At which pressure does the minimum direct gap of Al2GaAs2P (P3m1) come to 2.39 eV, within 0.02 eV? This is found out here by a series of calculations with GLLB-SC, carried out in GPAW. A different method, PBEsol, had been used to relax the crystal structures before these calculations were made. Runs are restricted to a fixed set of settings, namely 0, 1.5, 3, 4.5 and 6 GPa.

First, the calculation is run at 1.5 GPa, giving 2.51 eV.

The result is too high, but with only one run it is not known which way the setting should be changed. A second run is therefore made at 3 GPa, and 2.58 eV is obtained.

A straight line through the last two runs reaches the target at about -1.1 GPa. The nearest setting available is 0 GPa, where 2.38 eV is obtained.

The value of 2.38 eV found at 0 GPa lies within the tolerance, so the search is finished after three runs.